### A search of crystals that contain antimony for a given minimum direct gap

The task is to find, among 10 crystals that contain antimony, one with a minimum direct gap of 1.398 eV ± 0.100 eV. Candidates are calculated one after another with HSE06@PBE in GPAW. All calculations start from structures that were relaxed earlier with r2SCAN.

Known values of the mean atomic mass for the candidates are as follows.

```
candidate         mean atomic mass (u)
KSbS2 (C2/c)                     56.24
K4ZnSb2 (C222_1)                 66.47
Al4GaSb4As (Cm)                  73.96
AlSbO4 (I-4)                     35.46
Sr2YSbO6 (Fm-3m)                 48.19
MgSiSb2O8 (Amm2)                 35.33
Al5GaSb2P4 (Cm)                  47.67
InSbO4 (P3_121)                  50.10
SrCaGaSbO6 (I-4)                 41.52
Al3InSbP3 (Pmm2)                 51.31
```

The choice of candidates is guided by a trend seen in earlier results for crystals that contain antimony: where the mean atomic mass is higher, the minimum direct gap is mostly smaller.

The first candidate is AlSbO4, with a minimum direct gap of 5.140 eV.

Because the last result exceeds the target, K4ZnSb2 is taken next for its higher mean atomic mass of 66.47 u. Its result is 1.524 eV.

Since the value is too high, the next crystal should have a higher mean atomic mass. The choice is Al4GaSb4As, at 73.96 u, and it yields 1.417 eV.

That is within the tolerance, so this is the crystal the search was meant to find.